At what thickness of a film with (10-10) faces does the minimum direct gap of ZnO (wurtzite) come to 2.26 eV, give or take 0.03 eV? This search answers the question with r2SCANh+D4 calculations run in the unnamed plane-wave code. The structures were not relaxed with the method used for these calculations. They come from an earlier relaxation with PBE. Runs are available at 5.7, 8.5, 11.4 and 14.2 Å and at no other settings.

The first run, at 5.7 Å, gives 2.55 eV. With the first run at a limit of the range and its value too high, the remaining choices all lie on one side. The run at 8.5 Å yields 2.25 eV. With this result inside the tolerance, we stop after two runs.